### Finding the strain along [010] under uniaxial stress that gives Y4AsClO4 (P2/m) its wanted transverse strain

This search asks at which strain along [010] under uniaxial stress Y4AsClO4 (P2/m) reaches a transverse strain of 0.297 %, within 0.030 %. VASP 6.6.1 with r2SCAN supplies the values. Only the settings -1, -0.5, +0.5 and +1 % are available for a run, and the search stays within them.

At +0.5 %, the first calculation yields −0.137 %.
The current result is too low. Since a crystal that is stretched in one direction usually shrinks across it, the next run moves to −0.5 %, which gives 0.141 %.
A linear estimate from the last two runs puts the target near −1.06 %. We run the nearest available setting, −1 %, and obtain 0.283 %.
The result falls within the tolerance, which completes the search.

The following table collects all the runs from this section in the order of calculation.

```
strain (%)	transverse strain (%)
0.5	-0.137
-0.5	0.141
-1	0.283
```